The task is to identify which of 10 crystals that contain nitrogen has a minimum optical phonon frequency of 54.42 cm⁻¹ within 3.00 cm⁻¹. Candidates are calculated one after another with PBE, using the unnamed code.

For each candidate, the volume per atom has been obtained in earlier calculations. These values are collected in the table below.

```
candidate,volume per atom (Å³)
Ba2SiN2Cl2 (C2/m),26.8
HfSi4GeN8 (Pm),12.0
ZrSi5N8 (I-4),10.7
Sc4AlInN6 (C2/m),11.3
Y2ScInN4 (R-3m),13.5
AlGa6N7 (C2/m),9.5
In2AsN (R3m),22.3
HfTaN2 (P4/nmm),11.3
Na2CaIN (P4/mmm),23.3
Sc2AlInN4 (Cm),11.1
```

In earlier results for crystals that contain nitrogen, the volume per atom and the minimum optical phonon frequency mostly change in opposite directions. This relation, limited to crystals that contain nitrogen, served as a guide in the search.

The first candidate is HfSi4GeN8, for which a minimum optical phonon frequency of 73.80 cm⁻¹ is obtained. This result is too high, so a crystal with a larger volume per atom is taken next: Y2ScInN4, with a volume per atom of 13.5 Å³. It gives 87.36 cm⁻¹. The result for Y2ScInN4 moved away from the target, contrary to the rule of thumb, so the volume per atom alone does not determine the outcome. The search is continued. With the result above the target, In2AsN is selected next for its larger volume per atom of 22.3 Å³. This yields 53.25 cm⁻¹. As this value lies within the tolerance of the target, the search among the crystals was concluded with this candidate.